The heat capacity at 300 K of ScAl3 (Cu3Au type) is to reach 25.1 J/(K·mol of atoms) within 0.1 J/(K·mol of atoms). The share of Al replaced by In needed is found by calculations with PBEsol in VASP. Only the settings 0, 33.3, 66.7, 83.3 and 100 % are available for runs.

At 0 %: 22.8 J/(K·mol of atoms).

Since the first run, at an extreme setting, fell short, the remaining candidates all lie on one side. 66.7 % gives 24.8 J/(K·mol of atoms).

A straight line through the last two results points to about 77 %. The nearest setting, 83.3 %, gives 25.1 J/(K·mol of atoms).

That matches 25.1 J/(K·mol of atoms) within tolerance, and the search stops here, after three runs.